**Finding a crystal with a chosen minimum direct gap among crystals that contain selenium**

Which of 12 crystals that contain selenium has a minimum direct gap of 1.752 eV, within 0.090 eV? To answer this, candidates are calculated one after another with PBEsol in VASP.

Each candidate's mean atomic mass is known in advance and is given in the following table.

| candidate | structure | mean atomic mass (u) |
|---|---|---|
| Na2Li2SeO | R-3m | 25.8 |
| Mg4Zn4Se3S5 | R3m | 47.2 |
| Mg2Zn3Se4S | R3m | 59.3 |
| Cd4TeSe3 | Cm | 101.8 |
| CsBSe3 | P2_1/c | 76.1 |
| ZnBe3Se4 | P3m1 | 51.0 |
| Bi2Se2O | P4/nmm | 118.4 |
| NaYSe2 | R-3m | 67.5 |
| Ga2TeSe2 | P1 | 85.0 |
| TaSeN | C2/m | 91.3 |
| Zn2CdTeSe2 | P3m1 | 88.1 |
| Ta3VSe16I2 | F222 | 96.0 |

The choice was guided by earlier results for crystals that contain selenium, among which those with a higher mean atomic mass mostly have a smaller minimum direct gap. The first calculation, for NaYSe2, gives 2.669 eV. Since the value is too high, the next candidate is Ta3VSe16I2, with a higher mean atomic mass of 96.0 u. Its result is 0.267 eV. A straight line through the last two results puts the target at a mean atomic mass of about 78.4 u. Of the remaining candidates, CsBSe3 comes nearest (76.1 u), and it gives 1.709 eV. This is within the tolerance, and the search ended after three runs with this crystal.